The task is to find, among 11 crystals that contain copper, one whose volume per atom is 11.2 Å³ within 0.6 Å³. The volume per atom comes from MACE-MPA-0 calculations in MACE, run for one candidate at a time.

The table below gives the known mean atomic mass of each candidate.

```
candidate,structure,mean atomic mass (u)
Cu2O,antifluorite,47.70
In4NiCu,I422,96.92
Al2CuPt2,P3m1,101.53
InCuSn2O6,Pmm2,51.18
Al2CuAgTe4,I-42m,91.97
Cu2GeSe3,Cc,72.77
LaCuPb,P6_3/mmc,136.55
CuPbO2,P4/mmm,75.69
Co2NiCu2,Imm2,60.73
Cu3Si,P-6m2,54.68
Ba2YCu3O8,P4/mmm,48.73
```

The choice follows a trend seen in earlier results for crystals that contain copper: those with a higher mean atomic mass mostly have a larger volume per atom as well.

I started with Cu2GeSe3 and got a volume per atom of 22.2 Å³. That is too high, so the next pick has a lower mean atomic mass: Cu2O, with 47.70 u. It gives 11.6 Å³. That result is within the tolerance of the target, so this is the crystal the search was after.